Calculations with PBE in the unnamed plane-wave code determine at which pressure the volume per atom of NbAs (I4_1md) comes to 17.22 Å³ within 0.02 Å³. The available settings are limited to -2, 0, 0.9, 2.1, 4.5, 5, 9, 15, 22.5 and 30 GPa.

We start at 0 GPa and obtain 17.72 Å³. So far the result is too high. From physics, pressure lowers the volume per atom. This points to 9 GPa, and the run gives 16.85 Å³. The last two runs define a straight line that meets the target at about 5.17 GPa. We therefore calculate at 5 GPa, the nearest option, which gives 17.21 Å³. The search therefore ends after three runs, since the result falls within the tolerance.

The table below lists all runs described above in the order in which we performed them.

```
pressure (GPa)  volume per atom (Å³)
0                              17.72
9                              16.85
5                              17.21
```